## Search over strain along [100] under uniaxial stress for a chosen volume per atom in K2Sr3La2O7 (Immm)

The aim is to find the strain along [100] under uniaxial stress at which the volume per atom of K2Sr3La2O7 (Immm) reaches 18.46 Å³, to within 0.02 Å³. The volume per atom is calculated with optB88-vdW in SIESTA. Calculations are available only at the following settings: -1.2, 0, +1.2 and +2.4 %.

Starting at 0 %, the result is 18.56 Å³.
As the result to date is too high, and because stretching a crystal usually gives it more volume, the search moves to -1.2 %. This gives 18.45 Å³.
This is within the tolerance, and the search ends after two runs.